I want to find the share of Si replaced by Ge at which the density of SiC (zinc blende) reaches 3.930 g/cm³, within 0.100 g/cm³, using r2SCAN calculations in VASP. I can only run the calculations at 0, 25, 50, 75 and 100 %.

Starting at 0 %, I get 3.224 g/cm³. My starting point was already at the end of the range, and the result there was too low. That leaves only one direction to go, so the next run was 25 %, which gave 3.973 g/cm³. That matches 3.930 g/cm³ within tolerance. Done.